## Cu3Sn (P6_3/mmc): matching a target lattice parameter c through the share of Cu replaced by Pt

The task was to find the share of Cu replaced by Pt that brought the lattice parameter c of Cu3Sn (P6_3/mmc) to 4.3305 Å, within 0.0050 Å. Each run was a PET-OMat-S calculation done in UPET. We restricted ourselves to 0, 5.56, 8.33 and 16.67 %, because no calculations could be carried out at any other setting.

As a starting point we chose 0 %. The result was 4.2982 Å. We had started at one end of the range, and the result there was already too low. Because no setting lay further out on that side, the search could only continue in the other direction. The next run used 5.56 % and returned 4.3316 Å. This met the target of 4.3305 Å within the tolerance, so we stopped.